# Tuning the ionisation energy of AlAs (zinc blende) by thickness of a film with (110) faces

The ionisation energy of AlAs (zinc blende) should reach 5.345 eV within 0.002 eV. The thickness of a film with (110) faces is varied to find the point. Method: PBEsol, program: VASP. The crystal structures were relaxed beforehand with PBE. The choice is limited to 4.1, 10.1, 16.2 and 22.3 Å. Runs at other settings are not possible.

The first run is at 22.3 Å. It gives 5.342 eV. An extreme setting was used for the first run. The value it gave was too low. The search can only move one way from there. 16.2 Å came next. It gave 5.346 eV. This is within the tolerance. The search ends here.